Aim: to find which of 11 crystals that contain aluminium has a formation energy of -1.49 eV/atom, within 0.04 eV/atom. The formation energy is calculated with PET-OMat-S+D3(BJ) in UPET, one candidate at a time.

The table below lists the mean nearest-neighbour distance of each candidate, taken from earlier calculations.

```json
[
  {"candidate": "Al2Ga4Se3S3", "structure": "Cm", "mean nearest-neighbour distance (Å)": 2.365},
  {"candidate": "Al3GaRu2", "structure": "C2", "mean nearest-neighbour distance (Å)": 2.564},
  {"candidate": "Sc2AlInN4", "structure": "P4/mmm", "mean nearest-neighbour distance (Å)": 2.102},
  {"candidate": "Al3Ga2InP6", "structure": "Cm", "mean nearest-neighbour distance (Å)": 2.368},
  {"candidate": "AlGa3As2P2", "structure": "Cm", "mean nearest-neighbour distance (Å)": 2.382},
  {"candidate": "Al2GaSe2S", "structure": "Cm", "mean nearest-neighbour distance (Å)": 2.399},
  {"candidate": "Al2SeS", "structure": "P3m1", "mean nearest-neighbour distance (Å)": 2.384},
  {"candidate": "Y2AlN3", "structure": "R3", "mean nearest-neighbour distance (Å)": 2.039},
  {"candidate": "AlIn2As2P", "structure": "I-4m2", "mean nearest-neighbour distance (Å)": 2.513},
  {"candidate": "Y3Al3In2N8", "structure": "Pm", "mean nearest-neighbour distance (Å)": 2.011},
  {"candidate": "Al3Ga2SbAs4", "structure": "R3m", "mean nearest-neighbour distance (Å)": 2.474}
]
```

The choice is guided by earlier results for crystals that contain aluminium: in most of them, a larger mean nearest-neighbour distance is accompanied by a higher formation energy. First to be calculated is Al3Ga2InP6, with -0.45 eV/atom. Since the value lies above the target, Y2AlN3 is chosen for its smaller mean nearest-neighbour distance of 2.039 Å. Its result is -1.50 eV/atom. This is the crystal that was sought, and the search ends.